Question: which of these 8 crystals of space group P3m1 that contain chlorine reaches a formation energy of 0.3414 eV/atom, within 0.0600 eV/atom? I answer it by calculating candidates one by one with LDA in CP2K 2026.2. Here is the volume per atom of each candidate as known from earlier calculations.

| candidate | volume per atom (Å³) |
|---|---|
| Ca2PCl | 27.0 |
| PN2Cl | 10.8 |
| ZrPCl | 22.0 |
| Bi2PCl | 26.5 |
| Sb2PCl | 24.6 |
| TiAsCl | 19.5 |
| Ca2SbCl | 31.8 |
| Cd2AsCl | 27.8 |

In earlier results for crystals of space group P3m1 that contain chlorine, the formation energy is mostly lower when the volume per atom is larger. This tells me which candidate to try.

The first candidate is Bi2PCl. Its formation energy is -0.1785 eV/atom.

Too low. I move to a smaller volume per atom and choose ZrPCl (22.0 Å³), which gives -1.2848 eV/atom.

Contrary to the rule of thumb, ZrPCl brings me further from the target. I note that the volume per atom is not all that counts and carry on. Since that falls short, I pick PN2Cl, with the smaller volume per atom of 10.8 Å³. Its result is 0.3419 eV/atom.

The result is within the tolerance, so this is the crystal I wanted.